Selecting a crystal from films with (100) faces by its ionisation energy

The aim of this numerical experiment is to find, among 11 films with (100) faces, one whose ionisation energy is 7.51 eV within 0.09 eV. The ionisation energy is calculated with PBE in CP2K 2026.2, one candidate at a time. The geometries entering the calculations had been obtained earlier by relaxation with PBEsol. The following table lists the band gap of each candidate, as known from earlier calculations.

\begin{tabular}{lrrr}
\hline
candidate & crystal structure & film & band gap (eV) \\
\hline
CaLi2GeO4(100) & I-42m & 5.1 Å & 3.447 \\
SrHfO3(100) & I4/mcm & 8.6 Å & 3.716 \\
ZrHfO4(100) & I-4m2 & 8.0 Å & 3.994 \\
ScBS3(100) & I-4m2 & 6.8 Å & 0.220 \\
In5SbAs2P2(100) & I-4m2 & 4.3 Å & 1.123 \\
YAgTe2(100) & P-42\_1m & 13.8 Å & 0.880 \\
LaYV2O8(100) & I-4m2 & 7.3 Å & 3.118 \\
AlGa4As5(100) & Imm2 & 6.0 Å & 0.219 \\
Rb2CdCl4(100) & I4/mmm & 10.4 Å & 3.349 \\
GaIn2P3(100) & Imm2 & 8.1 Å & 1.337 \\
HfCdAs2O8(100) & I-4m2 & 6.9 Å & 2.785 \\
\hline
\end{tabular}

Since earlier results for films with (100) faces show a higher ionisation energy mostly accompanying a larger band gap, this relation serves as a guide in the search.

For ScBS3(100), with which the search opens, the result is 6.09 eV. This is too low, so the next candidate should have a larger band gap. We choose HfCdAs2O8(100), whose band gap is 2.785 eV, and obtain 7.54 eV. That agrees with the target of 7.51 eV closely enough, so this is the crystal in question, and the search stops.